# Screening crystals that contain strontium for a wanted value of elastic constant C33

Question: which of these 13 crystals that contain strontium reaches an elastic constant C33 of 95 GPa, within 10 GPa? I answer it by calculating candidates one by one with MACE-MPA-0 in MACE 0.3.16.

The table below shows the formation energy for every candidate, taken from earlier calculations.

| candidate | formation energy (eV/atom) |
|---|---|
| SrTiO2 (R3m) | -2.437 |
| SrMnCoAs2 (I-4m2) | -0.609 |
| Sr3Ta2SnO9 (P4/mmm) | -2.794 |
| BaSrNbO4 (I4mm) | -2.850 |
| BaSrRuO4 (I4mm) | -2.169 |
| Sr2NbGaO6 (P4/mmm) | -2.773 |
| SrHf2SnO6 (P4/mmm) | -3.055 |
| BaSrHfSnO6 (P4/mmm) | -2.932 |
| Sr3HfRuO7 (I4mm) | -2.746 |
| Sr3Hf2TaO9 (P4/mmm) | -3.363 |
| SrLi3AuSb2 (R3m) | -0.719 |
| SrCd2SbP (P3m1) | -0.526 |
| Sr3NbAlO7 (I4mm) | -3.024 |

I choose using a trend from earlier results for crystals that contain strontium: where the formation energy is higher, the elastic constant C33 is mostly lower.

I begin with BaSrRuO4 and get an elastic constant C33 of 172 GPa.

The result is above the target. Next I try SrLi3AuSb2, whose formation energy is higher (-0.719 eV/atom), and obtain 89 GPa.

This is the crystal I was looking for, found after two runs.